I looked for the biaxial strain in the (0001) plane at which MgZnO2 (R3m) has a volume per atom of 12.090 Å³, allowing 0.020 Å³ either way, using rigid-ion Morse in LAMMPS. The calculations can only be carried out at -0.75, 0, +0.75 and +1.5 %, so the answer is limited to these settings.

The starting point was 0 %, where the result was 11.880 Å³.
With the result too low, I relied on the fact that stretching a crystal usually gives it more volume. That points towards +0.75 %, which gave 11.982 Å³.
The last two runs, joined by a straight line, suggest about +1.54 %. At +1.5 %, the nearest setting available, the result was 12.084 Å³.
As this is within the tolerance, no further runs were needed. The search took three runs in total.